**Screening crystals of space group I4/mcm that contain oxygen for lattice parameter a**

Among 11 crystals of space group I4/mcm that contain oxygen, the one sought has a lattice parameter a of 5.549 Å, allowing 0.030 Å. Its lattice parameter a is obtained candidate by candidate with PBEsol in Quantum ESPRESSO 7.5. Below, the candidates appear with their mean atomic mass, which is known in advance.

| candidate | mean atomic mass (u) |
|---|---|
| MgTiO3 | 24 |
| SrSnO3 | 51 |
| Ba3GeO5 | 63 |
| SrTiO3 | 37 |
| AlInO3 | 38 |
| ScAlO3 | 24 |
| SrRuO3 | 47 |
| YAlO3 | 33 |
| CaTiO3 | 27 |
| SrPbO3 | 69 |
| BaPbO3 | 79 |

Earlier results for crystals of space group I4/mcm that contain oxygen show that those with a higher mean atomic mass mostly have a larger lattice parameter a. This guides the choice among the candidates.

A first calculation, for SrSnO3, yields 5.662 Å. With the result too high, AlInO3 is chosen for its lower mean atomic mass of 38 u. It returns 5.253 Å. Linear estimate: a mean atomic mass near 47 u. The closest remaining candidate is SrRuO3, at 47 u, with a result of 5.483 Å. After three runs, the search ends without a match. The guiding rule and the values obtained place the mean atomic mass of the wanted crystal between 47 u and 51 u, yet no candidate left untried has a value in this interval. Closest was SrRuO3, with 5.483 Å.